Screening crystals that contain antimony by volume per atom

Our task is to find, among 13 crystals that contain antimony, a crystal with a volume per atom of 29.3 Å³, within 0.3 Å³. Each candidate gets its own revTPSS calculation in VASP. The table gives the mean atomic mass of each candidate, which we know from the start:

| candidate | structure | mean atomic mass (u) |
|---|---|---|
| LaYSb2 | P4/mmm | 117.8 |
| ScSb | rock salt | 83.4 |
| Na2Ca2SbAs | Pmm2 | 53.8 |
| Al4SbAs3 | P-43m | 56.8 |
| NaSbSe2 | Pmmn | 75.7 |
| AlGa3InSb5 | R3m | 96.0 |
| Al2In2SbAs2P | Pmm2 | 73.3 |
| SnSb | rock salt | 120.2 |
| VCd2SbAs4 | Pmm2 | 87.2 |
| Ga2SbP | P-4m2 | 73.0 |
| Ga3InSb4 | P-43m | 101.4 |
| Al4SbAsP2 | Pmm2 | 45.8 |
| AlIn4Sb5 | I-4m2 | 109.5 |

Among crystals that contain antimony, a higher mean atomic mass mostly goes with a larger volume per atom, judging by earlier results. That guides our choice here. We try LaYSb2 first and find 31.9 Å³. That is too high, so we pick a crystal with a lower mean atomic mass: Ga3InSb4, at 101.4 u, which gives 30.4 Å³. We take a linear estimate through the last two results: a mean atomic mass of about 89.4 u. The best match left is VCd2SbAs4, at 87.2 u, which gives 26.8 Å³. Fitting a straight line to the last two results, we land at a mean atomic mass of roughly 97.1 u. Among those left, AlGa3InSb5 is closest with 96.0 u, and it gives 30.2 Å³. We stop the search at this point. Every result so far, read together with the search rule, points to a mean atomic mass from 87.2 u to 96.0 u. None of the remaining candidates sits in that interval. Of everything we computed, AlGa3InSb5 comes closest with 30.2 Å³.